In this example we search among 12 films that contain titanium. The goal is a surface energy of 0.41 J/m², within 0.04 J/m². We run CHGNet 0.3.0 calculations in the chgnet package, one candidate after another.

Earlier calculations give the mean nearest-neighbour distance of each candidate. The table below lists these values.

| candidate | crystal structure | film | mean nearest-neighbour distance (Å) |
|---|---|---|---|
| TiRuO4(100) | Cmmm | 9.7 Å | 1.940 |
| TiNbO4(100) | I-4m2 | 7.9 Å | 1.927 |
| TiIrO4(100) | Cmmm | 9.6 Å | 1.950 |
| ZrTiO4(010) | P2_1/m | 7.7 Å | 1.871 |
| TiGe2O6(001) | C2 | 17.6 Å | 1.766 |
| TiTaCoRu(110) | P4mm | 6.4 Å | 2.558 |
| TiNi(010) | P2_1/m | 6.0 Å | 2.480 |
| ZrTi2C3(10-10) | P-3m1 | 5.5 Å | 2.041 |
| TiSi2(110) | Fddd | 8.2 Å | 2.474 |
| TiTaAl8(110) | P2/m | 10.2 Å | 2.699 |
| TiPt8(001) | I4/mmm | 7.9 Å | 2.707 |
| SrTiO3(100) | I4/mcm | 5.6 Å | 1.978 |

Earlier work on films that contain titanium gives us a hint. If the mean nearest-neighbour distance is larger, the surface energy is mostly higher as well. We follow this hint when choosing.

The search starts at ZrTi2C3(10-10). There the surface energy is 2.83 J/m². This result is too high. So we pick a crystal with a smaller mean nearest-neighbour distance. We choose TiGe2O6(001), whose mean nearest-neighbour distance is 1.766 Å. It gives 0.26 J/m². A straight line through the last two results puts the target at a mean nearest-neighbour distance of about 1.782 Å. Of the remaining candidates, ZrTiO4(010) comes nearest (1.871 Å), and it gives 0.44 J/m². This crystal is the one we wanted. The search ends after three runs.